## Screening of crystals that contain tin for a target Fermi velocity

From 12 crystals that contain tin, a crystal with a Fermi velocity of 7.67 ×10⁵ m/s, within 0.40 ×10⁵ m/s, was sought. Each candidate was calculated individually with vdW-DF-C09 in SIESTA. The mean nearest-neighbour distance of each candidate, known from earlier calculations, is listed below.

```
candidate     structure  mean nearest-neighbour distance (Å)
Li2Sn      antifluorite                                 2.84
CoCuPdSn           P3m1                                 2.44
CoCuSnBi           P3m1                                 2.56
CdSnS2           P4/mmm                                 2.79
SnSb          rock salt                                 3.07
SnSeS               R3m                                 2.74
Sn3C               P3m1                                 2.38
SnAs          rock salt                                 2.89
CoCuAuSn           P3m1                                 2.49
HgSnS2           P4/mmm                                 2.80
TiNi2Sn         Heusler                                 2.62
AgSn          CsCl type                                 3.04
```

For crystals that contain tin, previous results indicated that a larger mean nearest-neighbour distance was mostly accompanied by a higher Fermi velocity. This trend was used to choose the next candidate.

The initial candidate, CoCuSnBi, gave a Fermi velocity of 4.62 ×10⁵ m/s. The next candidate, SnSeS, was chosen for its larger mean nearest-neighbour distance of 2.74 Å, because the previous value was too low. It gave 6.08 ×10⁵ m/s. From the last two results, a straight line indicated a mean nearest-neighbour distance of about 2.94 Å. Of the crystals not yet calculated, SnAs (2.89 Å) was closest and gave 14.92 ×10⁵ m/s. The straight line through the previous two results reached the target at a mean nearest-neighbour distance of about 2.77 Å. Among those left, CdSnS2 was nearest, at 2.79 Å, and its result was 6.75 ×10⁵ m/s. A straight line through the last two results placed the target at a mean nearest-neighbour distance of about 2.80 Å. Of the remaining candidates, HgSnS2 came closest (2.80 Å) and gave 7.93 ×10⁵ m/s. With this result, the crystal that was looked for had been found.